Worked example: finding the pressure at which BaSe (rock salt) reaches a chosen isotopically pure lattice thermal conductivity at 300 K

The task: find the pressure at which BaSe (rock salt) has an isotopically pure lattice thermal conductivity at 300 K of 14 W/(m K), give or take 1 W/(m K). Each trial is a PET-OMAD-S calculation run in UPET 0.3.1. The available settings are limited to 0, 2, 4 and 8 GPa.

At 0 GPa, the first calculation gives 6 W/(m K). We began at one end of the range and got a value below the target. The search can only continue in one direction now. Trying 4 GPa gives 11 W/(m K). Using a linear estimate through the last two points gives about 6.4 GPa. The nearest setting is 8 GPa, and there the value is 14 W/(m K). This is within the tolerance, so the search ends here.